### Finding a target elastic constant C11 among crystals that contain aluminium

We search 13 crystals that contain aluminium for an elastic constant C11 of 354 GPa within 10 GPa, running r2SCAN in VASP 6.6.1 for one candidate after another. Known values of formation energy from earlier calculations are collected here for all candidates.

| candidate | structure | formation energy (eV/atom) |
|---|---|---|
| AlIn2AsP2 | P3m1 | −0.4567 |
| Al2O3 | R-3c | −3.3746 |
| AlNi | R-3m | −0.4185 |
| AlGa4As5 | I-4 | −0.4915 |
| Al2InBiAs2 | P3m1 | −0.2788 |
| Ba2NbAlO6 | Fm-3m | −3.2836 |
| AlCdSbSe | R3m | −0.5391 |
| Sr2NbAlO6 | Fm-3m | −3.3487 |
| TiAlCuPt | F-43m | −0.7827 |
| AlCd2AgSe4 | I-42m | −0.7485 |
| Al4Co2AgRu | I4/mmm | −0.4530 |
| AlBN2 | P3m1 | −1.1510 |
| AlGa2Sb3 | P3m1 | −0.2384 |

For crystals that contain aluminium, earlier results link a higher formation energy to a lower elastic constant C11 in most cases. This trend guides which candidate is tried next. The first candidate is AlCd2AgSe4, with an elastic constant C11 of 70 GPa. Below the target, so the search turns to a lower formation energy. Al2O3, at −3.3746 eV/atom, yields 506 GPa. Since the value is too high, we choose AlBN2, whose formation energy is higher at −1.1510 eV/atom. The result is 445 GPa. The result is above the target. We move to a higher formation energy and try TiAlCuPt (−0.7827 eV/atom), which gives 201 GPa. The search was aimed at 354 GPa and is now closed without a result. Going by the results and the rule used to pick candidates, the formation energy should lie between −1.1510 eV/atom and −0.7827 eV/atom. No untried candidate sits in that interval. The best approach came from AlBN2, with 445 GPa.